To find which of 8 crystals of space group Pmmm came to an effective electron mass of 0.68 mₑ, within 0.02 mₑ, candidates were calculated singly in VASP 6.6.1 with r2SCAN.

Earlier calculations had given the band gap for each candidate, listed in the table below.

```
candidate,band gap (eV)
SrCaAsCl,0.456
BaSrHfTiO6,2.801
YAl2InN4,1.469
HfSn3O8,2.357
Cs2CdPbBr3Cl3,1.516
KZr2AlO6,2.677
Mg3CdTe2Se2,0.614
Zr2SiSnO8,2.177
```

For crystals of space group Pmmm, earlier results indicated that the effective electron mass was mostly larger where the band gap was larger. This rule guided the search.

The first candidate was HfSn3O8, whose effective electron mass came out as 0.28 mₑ. Too low. The search moved to a larger band gap and chose BaSrHfTiO6, at 2.801 eV, which gave 0.71 mₑ. Drawing a straight line through the previous two results pointed to a band gap of about 2.770 eV. Among those left, KZr2AlO6 (2.677 eV) was closest. Its result was 0.65 mₑ. After three runs, the search ended without a match. The results so far and the rule that guided the search placed the band gap of the wanted crystal between 2.677 eV and 2.801 eV, but none of the untried candidates fell in that range. The closest result was that of BaSrHfTiO6, at 0.71 mₑ.